Our goal is a minimum optical phonon frequency of 51.77 cm⁻¹, within 6.00 cm⁻¹, among 11 crystals of space group Cm. We compute the minimum optical phonon frequency of one candidate after another with PBEsol in the unnamed plane-wave code.

From earlier calculations, each candidate has the following bulk modulus:

| candidate | bulk modulus (GPa) |
|---|---|
| NbAl2SbO8 | 178.4 |
| In4SbAsP2 | 56.4 |
| Al4SbAs2P | 69.3 |
| Si7Ge4C | 91.6 |
| B6AsN5 | 295.7 |
| MgZnCdO3 | 121.3 |
| AlGa3Sb3As | 55.2 |
| Ti3NbCN3 | 298.5 |
| AlIn5As2P4 | 65.9 |
| Ga6SbAsP4 | 75.2 |
| Y2Al3SiSn | 81.3 |

Among crystals of space group Cm, a higher bulk modulus mostly goes with a higher minimum optical phonon frequency, according to earlier results. This guides our next pick.

We start with Ga6SbAsP4, whose minimum optical phonon frequency comes out at 63.62 cm⁻¹. The value is too high. Next comes AlGa3Sb3As, whose bulk modulus of 55.2 GPa is lower, and it gives 43.53 cm⁻¹. A straight line through the last two results puts the target at a bulk modulus of about 63.4 GPa. Of the candidates left, AlIn5As2P4 comes nearest (65.9 GPa), and it gives 49.57 cm⁻¹. This is the crystal we are looking for, so the search stops here.